**Biaxial strain in the (0001) plane and the minimum direct gap of BaTiO3 (R3m)**

The question addressed here is at which biaxial strain in the (0001) plane the minimum direct gap of BaTiO3 (R3m) comes to 3.16 eV within 0.01 eV. Calculations with LDA+SOC in GPAW provide the answer. The geometries used here come from an earlier relaxation with PBE. Calculations are available only at the settings 0, +1, +2 and +3 %.

At 0 %, the initial run gives 2.94 eV.

The value from the first run, made at the end of the available range, is too low. The search accordingly moves to the settings that remain on one side, beginning with +1 %, which gives 3.02 eV.

The last two runs, joined by a straight line, point to roughly +2.8 %. At +3 %, the closest setting that can be used, the result is 3.16 eV.

With the result inside the tolerance, the search is complete after three runs.